Our goal here is a change in volume per atom of −5.293 % for Si (diamond), within 0.200 %. We vary the pressure and calculate each setting with SCC-DFTB in DFTB+. The settings we can actually compute are 1.5, 3, 4.5 and 6 GPa, and that is the full list.

At 1.5 GPa, our first calculation gives −1.481 %. Starting at an end of the range, we get a value that is too high. That leaves one direction to search in. 4.5 GPa comes next and gives −4.169 %. Fitting a straight line to the last two results, we land at roughly 5.8 GPa. The closest setting is 6 GPa, and there we get −5.396 %. That is within the tolerance, so we stop here after three runs.